Target: a net spin moment per atom of 0.84 μB, within 0.03 μB, among 10 crystals of four elements. Each candidate is calculated in turn using LDA in CP2K 2026.2. Before the calculations, the structures were relaxed using rev-vdW-DF2. Below is the density of states near the Fermi level of each candidate, taken from earlier calculations.

\begin{tabular}{lrr}
\hline
candidate & structure & DOS within 0.2 eV of the Fermi level (states/eV per atom) \\
\hline
MnInPCl & R3m & 0.61 \\
VGe2SbTe5 & P3m1 & 0.45 \\
TiMnS2Br2 & Pmm2 & 0.58 \\
CrBiS2Br2 & Pmm2 & 0.27 \\
MnCrP2S6 & C2 & 0.27 \\
TiMoTe2S2 & P-6m2 & 0.75 \\
Mo2GeSnTe6 & R3 & 1.30 \\
VMnBr2N2 & P-6m2 & 0.47 \\
CoNiBi2O6 & P4mm & 0.72 \\
Cr2PIBr2 & Pmm2 & 0.31 \\
\hline
\end{tabular}

In crystals of four elements, as earlier results show, a smaller net spin moment per atom mostly accompanies a higher density of states near the Fermi level. The search uses this as a guide.

A first calculation, for MnInPCl, gives 0.76 μB. That is too low. The next candidate has a lower density of states near the Fermi level: TiMnS2Br2 (0.58 states/eV per atom), which gives 0.70 μB. TiMnS2Br2 runs against the expected trend and moves away from the target. Other factors besides the density of states near the Fermi level play a part. The search continues. As the value is below the target, VMnBr2N2 is chosen next for its lower density of states near the Fermi level of 0.47 states/eV per atom. It yields 0.83 μB. The result is close enough to the target, and the search among crystals stops here.